### Target mean nearest-neighbour distance for AlN (rock salt): search over the share of Al replaced by In

This section finds the share of Al replaced by In that gives AlN (rock salt) a mean nearest-neighbour distance of 2.27 Å. The tolerance is 0.02 Å. r2SCAN calculations in VASP 6.6.1 are used. Calculations can be done at 0, 25, 50, 75 and 100 % only.

First run: 0 %, giving 2.02 Å. The first run used a setting at one end of the range. Its result was too low. Only settings on one side remain, so the next run uses 25 %. It gives 2.12 Å. We go further in the same direction, to 50 %. The result is 2.21 Å. From a straight line through the last two points, the target lies at about 67 %. The run at 75 % gives 2.27 Å. That is close enough to 2.27 Å. No further runs are needed.

Runs, in the order they were made:

```
share replaced (%),mean nearest-neighbour distance (Å)
0,2.02
25,2.12
50,2.21
75,2.27
```